Among 10 crystals of space group P4/mmm, one with a volume per atom of 16.688 Å³ within 1.000 Å³ is sought. Candidates are calculated one after another using PBE in CP2K. The table below lists the candidates together with their known mean atomic mass.

| candidate | mean atomic mass (u) |
|---|---|
| TiTaAl2 | 70.7 |
| ZrSiCN | 36.3 |
| NaLiH2 | 8.0 |
| NiCu | 61.1 |
| Rb2InAuI6 | 124.4 |
| RhIr | 147.6 |
| Ba3Ti2TaO9 | 55.5 |
| HfTaN2 | 96.9 |
| Cs2PdBr4 | 98.8 |
| Ba2ZrVO6 | 51.3 |

The choice of candidates rests on a trend seen in earlier results for crystals of space group P4/mmm, where a higher mean atomic mass mostly comes with a larger volume per atom. Calculated first, NiCu has a volume per atom of 11.420 Å³. A result below the target calls for a crystal with a higher mean atomic mass. The next candidate, TiTaAl2 (70.7 u), gives 16.390 Å³. This crystal is therefore the one sought, and the search ends.